Using r2SCAN in VASP 6.6.1, we calculate the maximum gap near the Fermi level of 10 antimony-doped crystals in sequence until one reaches 2.25 eV within 0.09 eV. The candidates and their distance to the site's neighbours, as obtained in earlier calculations, are:

| candidate | crystal structure | defect | mean distance to neighbours (Å) |
|---|---|---|---|
| Si5Ge7 | P3m1 | Sb-doped, cell of 36 atoms | 2.63 |
| Zn3CdTe2Se2 | Cmm2 | Sb-doped, cell of 32 atoms | 2.91 |
| MgHfIn2O6 | P-3m1 | Sb-doped, cell of 40 atoms | 2.34 |
| Hf3SiO8 | Immm | Sb-doped, cell of 48 atoms | 2.09 |
| Si3Bi2O9 | P6_3/m | Sb-doped, cell of 28 atoms | 2.01 |
| Ge4Te3Se | Cm | Sb-doped, cell of 24 atoms | 2.93 |
| MgTe | wurtzite | Sb-doped, cell of 36 atoms | 2.82 |
| CaMg2Bi2 | P-3m1 | Sb-doped, cell of 30 atoms | 3.06 |
| Si3Ge2 | R-3m | Sb-doped, cell of 30 atoms | 2.60 |
| Mg8SiGe3 | Pm-3m | Sb-doped, cell of 24 atoms | 2.91 |

Earlier results for antimony-doped crystals show that a larger distance to the site's neighbours mostly goes with a smaller maximum gap near the Fermi level, which guides the choice of candidates.

First, Sb-doped Si3Bi2O9 is calculated, yielding 4.35 eV.

The value is too high. Next comes Sb-doped Si5Ge7, with a larger distance to the site's neighbours of 2.63 Å, giving 0.21 eV.

From a straight line through the latest two points, the target corresponds to a distance to the site's neighbours of about 2.32 Å. We calculate Sb-doped MgHfIn2O6 (2.34 Å), the closest match, and obtain 0.95 eV.

The result falls short of the target. We turn to Sb-doped Hf3SiO8, whose distance to the site's neighbours is smaller at 2.09 Å, and obtain 2.04 eV.

No remaining candidate has a distance to the site's neighbours in the expected range of 2.01 Å to 2.09 Å, a range that follows from the results and the search rule together. The search therefore stops after four runs. The closest result is 2.04 eV, for Sb-doped Hf3SiO8.